Finding the strain along [110] under uniaxial stress that gives Ga2CdO4 (spinel) a chosen transverse strain

For Ga2CdO4 (spinel), we search for the strain along [110] under uniaxial stress that brings the transverse strain to 0.364 %, accepting any result within 0.070 %. All runs use PET-MAD-S 1.6 in UPET. Runs are available at -2, -1, +1 and +2 % and at no other settings.

Starting at -2 %, we get a result of 0.698 %. The value obtained so far is too high. Since a crystal that is stretched in one direction usually shrinks across it, the next run uses -1 %, which gives 0.346 %. The result is close enough to the target of 0.364 %, and no further runs are needed. By interpolation between the runs, exactly 0.364 % would fall at roughly -1.05 %.